## The lattice parameter c of MoS2 (R3m) as a function of share of S replaced by As, and where it hits the target

This search concerns MoS2 (R3m): which share of S replaced by As gives a lattice parameter c of 18.285 Å, within 0.020 Å? Each run is an rVV10 calculation in the unnamed plane-wave code. We can only run the calculations at 0, 3.12, 5.56 and 12.5 %.

The search opens with a run at 0 %, which gives 18.522 Å.

The value from the first run, made at the extreme setting, is too high. With only one direction left, we take 5.56 % next. The result is 18.289 Å.

This meets the target of 18.285 Å within the tolerance. The search is complete.